This entry records a search for the biaxial strain in the (001) plane at which ZnSe (zinc blende) attains a minimum optical phonon frequency of 198 cm⁻¹ to within 1 cm⁻¹, using PBEsol in VASP 6.6.1. Calculations for this entry are available only at -3, -1.5, +1.5 and +3 %.

At +1.5 %, the starting point, the calculation yields 204 cm⁻¹. That is above the target, but one run alone does not reveal the direction to take. A second run at -3 % yields 216 cm⁻¹.

By a linear estimate from the last two runs, the target should lie near +3.8 %. Using the closest available setting, +3 %, gives 198 cm⁻¹. The value is close enough to the target of 198 cm⁻¹, which ends the search after three runs.